Goal: among 13 crystals that contain indium, one with a shear modulus of 13 GPa, within 2 GPa. I run PBE+D3(BJ) in CP2K on the candidates one after the other. Earlier calculations give the following volumes per atom for the candidates:

| candidate | structure | volume per atom (Å³) |
|---|---|---|
| LiIn2CuTe4 | I-4 | 31.09 |
| AlInSbAs | Pmm2 | 28.78 |
| GaIn2N3 | I-4m2 | 14.42 |
| AlGaIn2Sb4 | I-4 | 32.04 |
| AlInB2Sb4 | P-4m2 | 24.65 |
| InP | NiAs type | 20.93 |
| In2SeS | R3m | 27.78 |
| InAlSb2 | P-4m2 | 32.18 |
| GaInO3 | P6_3/mmc | 11.96 |
| InBi | zinc blende | 38.98 |
| InBSbN | P3m1 | 17.49 |
| In3SbP2 | Imm2 | 28.73 |
| GaInS2 | R3m | 23.76 |

I go by a trend among crystals that contain indium: a larger volume per atom usually comes with a lower shear modulus. For In3SbP2, the first candidate, the result is 26 GPa. Too high. I moved to InAlSb2, whose volume per atom is larger (32.18 Å³), and got 24 GPa. Above target. Next candidate: InBi, volume per atom 38.98 Å³, which is larger. It gives 14 GPa. Good enough: this crystal meets the target, and it took three runs.